**Screening films that contain boron for a target surface energy**

Using UPET with PET-OMAD-S+D3(BJ), we screen 10 films that contain boron one by one for a surface energy of 2.31 J/m² within 0.07 J/m². The mean nearest-neighbour distance of each candidate is known from earlier calculations, as listed below.

```
candidate         crystal structure    film  mean nearest-neighbour distance (Å)
AlBN2(010)                   Pmc2_1   5.0 Å                                1.637
AlB2N3(100)                    Imm2   6.8 Å                                1.570
LiBO2(110)                    I-42d   6.0 Å                                1.527
GaBPN(11-20)                    R3m   9.6 Å                                1.715
Ga2BSbAs2(11-20)               P3m1   5.8 Å                                2.258
BP(110)                 zinc blende   6.4 Å                                1.897
AlB2P3(11-20)                  P3m1   8.5 Å                                1.992
Sr2MgB2S6(100)                 C2/m   9.7 Å                                2.079
B3SbAs2(11-20)                 P3m1   3.5 Å                                2.015
BAs(110)                zinc blende  11.9 Å                                2.030
```

For films that contain boron, earlier results link a larger mean nearest-neighbour distance mostly to a lower surface energy. This guides the selection. The calculation begins with Sr2MgB2S6(100) and yields 0.74 J/m². Since the value lies below the target, we turn to AlB2N3(100), whose mean nearest-neighbour distance is smaller at 1.570 Å. It gives 2.30 J/m². This crystal meets the target of 2.31 J/m², ending the search after two runs.